Calculations with PBEsol in Quantum ESPRESSO were used to determine at which strain along [111] under uniaxial stress the maximum zone-centre phonon frequency without LO shift of InP (zinc blende) came to 299.61 cm⁻¹, within 0.50 cm⁻¹. Runs could be performed only at -2, -1, 0, +1 and +2 %.

A first run was made at -2 % and gave 302.36 cm⁻¹. Since the first run was at the limit of the range and gave too high a value, every remaining candidate lay on one side of it. The following run used -1 % and returned 299.39 cm⁻¹. The result lay within the tolerance of the target, so the search for 299.61 cm⁻¹ was complete after two runs. Between the runs, an interpolation gave about -1.07 % as the setting for exactly 299.61 cm⁻¹.